### Setting the gap between filled and empty levels of GeO2 (P3_121) through the share of O replaced by Se

Calculations with HSE06 in the unnamed plane-wave code are used to find at which share of O replaced by Se the gap between filled and empty levels of GeO2 (P3_121) comes to 4.226 eV, within 0.400 eV. The available settings are 0, 2.08, 4.17 and 16.67 %. No other settings can be run.

We start at 0 %. The result is 5.476 eV. The search started at an end of the range. That result is too high. The remaining settings all lie on one side. We run 4.17 % next and obtain 3.411 eV. A straight line through the last two runs reaches the target at about 2.5 %. The nearest available setting is 2.08 %. It gives 3.504 eV. The search ends without a match. The target of 4.226 eV sits between the results for 0 % and 2.08 %. These settings are adjacent, and neither result is close enough. The best is 2.08 %, giving 3.504 eV. Interpolating linearly gives an estimate of about 1.3 %.

The full list of runs is given below, in run order.

```
share replaced (%)  gap between filled and empty levels (eV)
0                                                      5.476
4.17                                                   3.411
2.08                                                   3.504
```